## Finding a given volume per atom among crystals that contain iridium

To find which of 14 crystals that contain iridium comes within 0.20 Å³ of a volume per atom of 15.15 Å³, I ran PBE in VASP 6.6.1 for one candidate at a time.

The mean atomic mass of each candidate is already known and is listed below.

```
candidate      structure  mean atomic mass (u)
Li2IrOsO6            R-3                  49.2
IrW               P4/mmm                 188.0
MnIn2Ir5B2        P4/mbm                 126.7
Al8NiRhIr2          C222                  63.5
IrRu3O8             Cmmm                  52.0
Li4IrRuO6             C2                  34.8
TaIrO4            P2_1/c                  72.9
Co2PdIrGe4            Pm                  88.4
Al8NiAgIr2          C222                  63.9
AlGa3Ir4           Im-3m                 125.6
CoRh2Ir             Pmm2                 114.2
Al8Ni2Cu4IrRu       Immm                  55.0
Al8Cu6IrRu          Cmmm                  55.7
AlCu2Ir             Cmmm                  86.6
```

Earlier results for crystals that contain iridium point to a rule that holds for most of them: a higher mean atomic mass goes with a larger volume per atom. The candidates were picked on that basis.

1. First candidate: Li4IrRuO6, giving 9.22 Å³.
2. The result is below the target, so I took MnIn2Ir5B2, with a higher mean atomic mass of 126.7 u. It gives 13.92 Å³.
3. Since the value is too low, the next choice is IrW, whose mean atomic mass is higher at 188.0 u. The result is 15.18 Å³.

This crystal is the one being sought, so the search ends after three runs.